Here is the question. Which of these 13 crystals that contain nitrogen has a longitudinal speed of sound of 6.077 km/s, within 0.100 km/s? We calculate the longitudinal speed of sound one candidate at a time, with MACE-MPA-0 in MACE. Earlier calculations already give the volume per atom for each candidate. The table shows them.

| candidate | volume per atom (Å³) |
|---|---|
| Hf3NbN4 (P4/mmm) | 11.53 |
| Ta2V2CN3 (Fmm2) | 10.06 |
| HfTiCN (P4/mmm) | 11.02 |
| Zr2CrN3 (I4/mmm) | 11.36 |
| AlGa2As2N (Pm) | 18.82 |
| AlGa3In4N8 (P-4) | 13.54 |
| TaMo7N8 (P3m1) | 10.13 |
| SiGeSn4N8 (Pm) | 15.14 |
| ZrHfTiN3 (I4mm) | 11.31 |
| ZrHf5N6 (P-6m2) | 11.77 |
| TaNbN (P3m1) | 13.37 |
| TiTaNb5N7 (Cm) | 10.80 |
| Ca3BiN (Pm-3m) | 23.83 |

Among crystals that contain nitrogen, earlier results link the two properties. A larger volume per atom mostly comes with a lower longitudinal speed of sound. That guides the next choice. The first candidate is TaNbN. Its longitudinal speed of sound comes out at 5.409 km/s. That is too low. So we want a crystal whose volume per atom is smaller. We take TiTaNb5N7, with a volume per atom of 10.80 Å³. It gives 6.767 km/s. Fit a line through the two latest results. It suggests a volume per atom of roughly 12.11 Å³. Among the rest, ZrHf5N6 is closest with 11.77 Å³. That gives 6.065 km/s. That is close enough to the target. This crystal is the one, and it took three runs to find.